# Crystals that contain silicon with a desired maximum zone-centre phonon frequency without LO shift

Among 14 crystals that contain silicon, we seek one with a maximum zone-centre phonon frequency without LO shift of 766.12 cm⁻¹ ± 30.00 cm⁻¹, computing candidates in turn with MACE-MPA-0 using MACE. Each candidate's mean atomic mass is available beforehand:

```
candidate              mean atomic mass (u)
VSi4C5 (Imm2)                            22
Zr2SiGe (Pmmm)                           71
Ta2Si3C5 (P3m1)                          51
ZrPtSi (half-Heusler)                   105
CdSi2GeO7 (C2)                           32
PdPtSiGe (Pm)                           101
Si2GeO6 (C2)                             25
CoNiPt2Si2 (R3m)                         94
Si2Sn (I-4m2)                            58
Cs2CdFeSi6N6 (Fm-3m)                     43
Ru2SiGe (Pmc2_1)                         76
Si3Sn4Pb9 (P3m1)                        151
Ti2NbSi4Ge2 (C222)                       50
FePtSiGe (P2_1)                          88
```

The choice is guided by earlier results for crystals that contain silicon: those with a higher mean atomic mass mostly have a lower maximum zone-centre phonon frequency without LO shift. For CoNiPt2Si2, the first candidate, the maximum zone-centre phonon frequency without LO shift is 355.50 cm⁻¹. Since the value lies below the target, we turn to Ti2NbSi4Ge2, whose mean atomic mass is lower at 50 u. It gives 358.07 cm⁻¹. To raise the result, the next candidate has a lower mean atomic mass: VSi4C5 at 22 u, yielding 764.06 cm⁻¹. This is the crystal sought, found after three runs.